Biaxial strain in the (001) plane and the mean nearest-neighbour distance of Zr2TaNbN4 (Pmm2)

At which biaxial strain in the (001) plane does Zr2TaNbN4 (Pmm2) reach a mean nearest-neighbour distance of 2.233 Å, to within 0.001 Å? This is settled by r2SCAN calculations run in VASP 6.6.1. Runs can be done at -1, 0, +1 and +2 % only.

A first run is made at 0 % and gives 2.225 Å. With the value too low and the fact that stretching a crystal usually moves its atoms apart, +2 % is the next setting to run. It yields 2.237 Å. From the last two runs, a linear estimate gives roughly +1.3 %. The closest setting that can be run is +1 %, and it yields 2.233 Å. That is within tolerance, so the search stops here.